### Locating a crystal with a chosen maximum zone-centre phonon frequency without LO shift among crystals that contain aluminium

This protocol describes a search through 14 crystals that contain aluminium for a maximum zone-centre phonon frequency without LO shift of 796.3 cm⁻¹, within 20.0 cm⁻¹. The candidates are calculated one by one with SevenNet 0.13.0 at the SevenNet-l3i5 level.

Earlier calculations already give the mean nearest-neighbour distance for every candidate. These values are collected in the following table.

| candidate | mean nearest-neighbour distance (Å) |
|---|---|
| AlBAs2 (R3m) | 2.22 |
| AlRu2W (Heusler) | 2.66 |
| La2ScAlO6 (R3) | 2.07 |
| AlCo2Ag2Sb (P3m1) | 2.54 |
| AlRu2Mo (Heusler) | 2.65 |
| Zr5Al2C3 (R-3m) | 2.45 |
| AlTlH4 (P4/mmm) | 1.91 |
| AlInTe2 (R-3m) | 2.99 |
| Sm2TiAlO6 (P4/mmm) | 2.04 |
| AlNi2Cu (P4/mmm) | 2.49 |
| SrTiAl2O6 (I-42m) | 1.97 |
| ScAlO3 (R32) | 1.97 |
| LaScTiAlO6 (R3) | 2.00 |
| Sc3AlInN5 (I4mm) | 2.14 |

For crystals that contain aluminium, earlier results indicate that the maximum zone-centre phonon frequency without LO shift is mostly lower when the mean nearest-neighbour distance is larger. The next candidate is chosen with this in mind.

We begin with AlBAs2. Result: 578.6 cm⁻¹. Too low. The next candidate should have a smaller mean nearest-neighbour distance, so we take LaScTiAlO6, whose mean nearest-neighbour distance is 2.00 Å. Result: 658.8 cm⁻¹. The value falls short of the target. A candidate with a smaller mean nearest-neighbour distance is AlTlH4 (1.91 Å), and its result is 1430.8 cm⁻¹. That is too high, so a crystal with a larger mean nearest-neighbour distance is next: SrTiAl2O6, with a mean nearest-neighbour distance of 1.97 Å. It gives 801.3 cm⁻¹. This crystal is therefore the one we were looking for, and the search ends after four runs.